Using the unnamed code with PBEsol, runs for SiC (wurtzite) at different values of shear strain between [1-100] and [11-20] are made until the minimum direct gap comes within 0.010 eV of 3.775 eV. Available settings for the runs: 0, +1.5, +3 and +4.5 %, and no others.

Starting point 0 % yields 3.858 eV. With the starting run at the edge of the range and its value too high, all remaining candidates lie on one side. Result for +1.5 %: 3.802 eV. Not far enough yet. Continuing to +4.5 % yields 3.688 eV. Results at +1.5 % and +4.5 % fall on either side of the target, so the search moves to +3 %, between them, and gets 3.745 eV. Closing this search with no hit. Best result is 3.802 eV from +1.5 %. The target, 3.775 eV, falls between the results for the adjacent settings +1.5 % and +3 %, and a straight line between them would reach it near +2.2 %.